Among 12 crystals that contain platinum, we look for one whose bulk modulus is 168.3 GPa, allowing 5.0 GPa. Each candidate's bulk modulus is calculated in turn using optB88-vdW in CP2K.

Each candidate has already had its volume per atom calculated, and these earlier results are summarised below.

\begin{tabular}{lrr}
\hline
candidate & structure & volume per atom (Å³) \\
\hline
Pt2NCl & P-4m2 & 15.857 \\
PtSnS4 & P-3m1 & 21.238 \\
PtS2 & CdI2 type & 18.800 \\
Pt2BrN & P-4m2 & 17.226 \\
HfPtS4 & P2/m & 20.782 \\
HfPtSe2S2 & Pm & 22.125 \\
ScPt & CsCl type & 17.862 \\
PtSnTe4 & P-3m1 & 29.587 \\
Pt4Si3Ge5 & P-43m & 18.349 \\
K2PtH4 & I4/mmm & 17.858 \\
ScPt3 & Cu3Au type & 16.089 \\
PtP2 & Pa-3 & 16.145 \\
\hline
\end{tabular}

Earlier results for crystals that contain platinum show that those with a larger volume per atom mostly have a lower bulk modulus, and we use this to guide the choice of the next candidate.

1. The first candidate is ScPt, whose bulk modulus comes out at 143.3 GPa.
2. Since the result is below the target, we turn to a crystal with a smaller volume per atom, namely PtP2 (16.145 Å³). It gives 167.8 GPa.

This is the crystal we were looking for, so the search ends here after two runs.